Among 12 films that contain oxygen, the target is an ionisation energy of 5.31 eV to within 0.10 eV. Calculations use r2SCAN+rVV10 in the unnamed plane-wave code and treat one candidate at a time. For each candidate, the band gap is known from earlier calculations:

```
candidate     crystal structure    film  band gap (eV)
ScInO3(0001)                R-3  18.9 Å          3.535
SiGeN2O(010)                 Cm   6.0 Å          2.429
LaTaO4(010)                P2/c  17.0 Å          4.378
ZrO2(100)                Pca2_1  13.3 Å          4.020
HfTiO4(100)                C2/m  15.4 Å          2.622
SiGeO4(110)              I4_1md   8.6 Å          3.847
PbO2(010)                  Pbcn   8.9 Å          0.598
Ca2PtO4(100)               Pbam   5.7 Å          0.500
MgTiO3(0001)                R-3   9.2 Å          4.110
SrW2O6(010)                C2/m   8.8 Å          1.925
Cu4SeO(110)               P-43m  13.2 Å          0.527
Ca2SnO4(100)               Pbam  14.3 Å          2.106
```

The search draws on a trend seen earlier for films that contain oxygen: a larger band gap mostly comes with a higher ionisation energy.

The search begins with PbO2(010), which gives 7.66 eV. Too high. Next is Ca2PtO4(100), whose band gap is smaller at 0.500 eV. Result: 4.11 eV. Too low. Next is Cu4SeO(110), whose band gap is larger at 0.527 eV. Result: 5.28 eV. The search therefore ends: this is the crystal sought.